Tuning the effective electron mass of HfSi2O6 (C222) by shear strain between [001] and [100]

Question: at which shear strain between [001] and [100] does the effective electron mass of HfSi2O6 (C222) reach 2.163 mₑ, within 0.010 mₑ? Calculations with PBE in CP2K answer it. Only the following settings are available: 0, +1.5, +3 and +4.5 %.

At 0 %, the first run gives 2.201 mₑ.

The first run used a setting at one end of the range. Its result was too high. Only settings on one side remain. The next run uses +3 % and gives 2.082 mₑ.

Draw a straight line through the last two results. It meets the target at roughly +1.0 %. Next run: +1.5 %, giving 2.166 mₑ.

At +1.5 %, 2.166 mₑ. The target of 2.163 mₑ is reached.